### Search over biaxial strain in the (0001) plane for a target strain normal to the plane in La2O3 (P-3m1)

We run UPET 0.3.1 with PET-OMat-S at several values of the biaxial strain in the (0001) plane until the strain normal to the plane of La2O3 (P-3m1) lies within 0.300 % of 2.338 %. The setup permits runs at -2.4, -1.2, +1.2 and +2.4 %. No intermediate or further settings enter the calculation.

We start at -2.4 % and obtain 3.014 %. So far the value is too high. We know that a crystal that is stretched in a plane usually gets thinner across it. The next run therefore uses +1.2 % and returns -1.539 %. The runs at -2.4 % and +1.2 % enclose the target. We place the next run at -1.2 % and get 1.518 %. Neither -2.4 % nor -1.2 % gives a result within the tolerance, although the target of 2.338 % lies between them and no setting exists in between. The closer of the two is -2.4 % with 3.014 %. Drawing a straight line between both results, we estimate -1.9 %.